Exercise: at which strain along [001] under uniaxial stress does the transverse strain of ZrTiO4 (Cmmm) reach -0.5 %, within 0.1 %? Calculations with PET-MAD-S 1.6+D3(BJ) in UPET answer this. The available settings are limited to -1.5, -0.75, +0.75 and +1.5 %.

Start at -0.75 %: the result is 0.3 %. Because a crystal that is stretched in one direction usually shrinks across it, a result that is too high calls for +0.75 % next. It gives -0.2 %. The last two runs, joined by a straight line, meet the target at about +1.65 %. At +1.5 %, the nearest setting, the result is -0.5 %. Close enough to -0.5 %, within the tolerance. Done.